Using VASP 6.6.1 with PBEsol, the workflow calculates the formation energy of 14 crystals that contain tungsten one by one until it finds a value of −1.73 eV/atom, within 0.09 eV/atom. The following table gives the mean nearest-neighbour distance of the candidates, taken from calculations made earlier.

```
candidate     structure  mean nearest-neighbour distance (Å)
Mg2ZnCdW4O16         C2                                1.889
WSi2             I4/mmm                                2.595
W3SnC             Pm-3m                                2.267
AlW2               Fmmm                                2.680
TaW2CN2           P-6m2                                2.190
HfTaW2Si4          Pmmm                                2.561
NbAlWC            P-6m2                                2.299
WMo3O8              R-3                                2.008
ZrWN2O2              Pc                                1.982
WMo                Imma                                2.720
TiWO4             I-4m2                                1.953
Cr3WO8             Cmmm                                1.912
WSiGe2O8           Cmm2                                1.853
Ta2WMoP4           P3m1                                2.473
```

Earlier results for crystals that contain tungsten indicate that a larger mean nearest-neighbour distance mostly goes with a higher formation energy, and the workflow uses this to choose among the candidates.

The first calculation, for WMo, yields −0.01 eV/atom. With the last result too high, TaW2CN2 is chosen next for its smaller mean nearest-neighbour distance of 2.190 Å. Its calculation gives −0.69 eV/atom. This is too high, so the next candidate should have a smaller mean nearest-neighbour distance. The choice is WSiGe2O8, whose mean nearest-neighbour distance is 1.853 Å, and it gives −1.97 eV/atom. From the last two points, a linear estimate suggests a mean nearest-neighbour distance of roughly 1.916 Å. The candidate nearest to this is Cr3WO8, with 1.912 Å, and its result is −2.09 eV/atom. Here the rule of thumb fails: Cr3WO8 moves the result away from the target, showing that the mean nearest-neighbour distance alone does not determine it. The workflow continues with another candidate. Since the result lies below the target, a crystal with a larger mean nearest-neighbour distance is taken next: WMo3O8, at 2.008 Å, which gives −1.75 eV/atom. With this value the crystal meets the requirement, and no further candidates need to be calculated.